For In2AsP (Pmn2_1), the share of In replaced by Ga is varied until the lattice parameter c reaches 6.639 Å, within 0.020 Å. Each value comes from r2SCAN in the unnamed plane-wave code. Only the settings 0, 25, 50, 75 and 100 % are available for runs.

A first run at 0 % yields 6.958 Å. 25 % is tried next and gives 6.825 Å. It was the only direction left, because the first run used an extreme setting and its value was too high. From a linear estimate the target lies at about 60 %. Running at the nearest setting, 50 %, yields 6.710 Å. The last two runs, joined by a straight line, point to about 65 %. The closest setting we can use is 75 %, giving 6.596 Å. Between 50 % and 75 % there is no further setting, and the target 6.639 Å lies between their results. Neither is within the tolerance. The closest result is 6.596 Å, from 75 %. Interpolating linearly, the target would be met at about 66 %.